Calculations with SevenNet-l3i5 in SevenNet are carried out on 9 crystals that contain copper, one at a time, to find one with a density of 4.03 g/cm³, within 0.30 g/cm³.

The known values of mean atomic mass for the candidates are given below.

| candidate | mean atomic mass (u) |
|---|---|
| AlCu6Si (Pmm2) | 54.5 |
| Ni4CuAuSn2 (Amm2) | 91.6 |
| EuCuO2 (R-3m) | 61.9 |
| CoCu (Cmmm) | 61.2 |
| Sr2NiCuSb2 (P-6m2) | 90.2 |
| CuIr (Cmmm) | 127.9 |
| Cu4Au3PdSn4 (Amm2) | 118.9 |
| CaCuP (P6_3/mmc) | 44.9 |
| BaSrCuP2 (Cmc2_1) | 70.1 |

The selection of candidates is guided by earlier results for crystals that contain copper, in which a higher mean atomic mass mostly goes with a higher density.

Starting with Sr2NiCuSb2, the result obtained is 5.79 g/cm³.

The target has been exceeded, which calls for a lower mean atomic mass. The next candidate is BaSrCuP2, with 70.1 u, and the result is 4.27 g/cm³.

The target of 4.03 g/cm³ is met by BaSrCuP2, which gives 4.27 g/cm³. In total, two runs were required.